## Search among crystals of space group Cm that contain oxygen for a given formation energy

The target was a formation energy of -2.4284 eV/atom, within 0.0500 eV/atom, among 10 crystals of space group Cm that contain oxygen. Each candidate was calculated separately with AM05 in SIESTA. Before the search, the mean nearest-neighbour distance of each candidate was known from earlier calculations. The values were these.

```
candidate,mean nearest-neighbour distance (Å)
MgZnO2,1.9800
HfNb2GeO8,1.9430
Mg2TiSiO6,1.7838
HfSi2GeO8,1.8146
HfGeSn2O8,1.9995
MgZn4HgO6,1.9923
Ti4SN4O,1.9110
Zn2HgO3,2.0064
Mg2SiSnO6,1.8501
TaNb2CO2,2.2137
```

Among crystals of space group Cm that contain oxygen, a larger mean nearest-neighbour distance had mostly gone with a higher formation energy in earlier results, and the candidates were chosen accordingly.

The first candidate was MgZn4HgO6, with a formation energy of -1.3997 eV/atom. This was too high, so a crystal with a smaller mean nearest-neighbour distance came next: HfSi2GeO8, with 1.8146 Å. It gave -2.4403 eV/atom. The result matched the target of -2.4284 eV/atom within the tolerance, so this crystal was the one sought.